Calculations in the unnamed plane-wave code with PBE are used here. They should find the pressure at which CoSn (P6/mmm) reaches a volume per atom of 16.2 Å³, within 0.2 Å³. For this search, the available settings are 0, 9, 18 and 45 GPa. Values in between cannot be calculated.

The search begins at 0 GPa, with a result of 17.1 Å³. We know that pressure lowers the volume per atom. The current value is too high. This points to 18 GPa as the next setting. The result is 15.4 Å³. A straight line through the last two runs reaches the target near 9.5 GPa. The closest available setting is 9 GPa. It gives 16.1 Å³. That is close enough to 16.2 Å³. The search stops after three runs.